Which of 10 crystals that contain sodium has a band gap of 1.0 eV, within 0.1 eV? The candidates were calculated one at a time with LDA in Quantum ESPRESSO 7.5 to answer this.

Previous calculations supply the volume per atom for all candidates, listed in the table that follows.

| candidate | volume per atom (Å³) |
|---|---|
| Na4TaNb3O12 (Im-3m) | 12.0 |
| NaGaSe2 (I4/mcm) | 21.4 |
| NaInSi (P4/nmm) | 23.2 |
| BaNaZrNbO6 (F-43m) | 13.3 |
| NaAgCl2 (P4/mmm) | 19.6 |
| NaMgAs (P4/nmm) | 21.8 |
| NaSbO3 (R3c) | 11.2 |
| NaBeP (P6_3/mmc) | 16.2 |
| NaAlSi (P4/nmm) | 19.8 |
| NaLiZn3Te4 (F-43m) | 26.5 |

The choice of candidates was guided by a trend seen earlier for crystals that contain sodium: where the volume per atom is larger, the band gap is mostly smaller. NaInSi is taken first, and its band gap comes to 0.0 eV. The value is too low, which points to a crystal with a smaller volume per atom, and NaBeP, whose volume per atom is 16.2 Å³, yields 1.3 eV. The two most recent results, joined by a straight line, point to a volume per atom near 17.8 Å³, and NaAgCl2, with 19.6 Å³ the closest of those left, gives 1.0 eV. This crystal meets the target within the tolerance and ends the search.